Using SIESTA 5.4.2 with WC, we calculate the density of one candidate at a time until one of the 11 crystals of space group Cm comes within 0.1 g/cm³ of 2.3 g/cm³. Here are the candidates together with their known mean atomic mass.

| candidate | mean atomic mass (u) |
|---|---|
| Ga6Sb5As | 91.84 |
| BaSrTi2O6 | 41.67 |
| Zn4HgSe2S3 | 71.62 |
| Zn7Te5SeS | 86.19 |
| V2O5 | 25.98 |
| Hg7Te5SeS | 153.80 |
| Sc4AlGa3N8 | 33.00 |
| Mg3ZnCd2Te6 | 94.06 |
| Mg5SeS4 | 32.87 |
| KMg2ScF8 | 23.72 |
| Cd7Te5SeS | 109.71 |

Earlier results for crystals of space group Cm show that those with a higher mean atomic mass mostly have a higher density. We use this to guide the choice.

The first candidate is Mg3ZnCd2Te6, and its density comes out as 4.7 g/cm³.

Too high. We therefore choose Mg5SeS4, with a lower mean atomic mass of 32.87 u, and obtain 2.3 g/cm³.

So this crystal fits the target within the tolerance, and we stop here.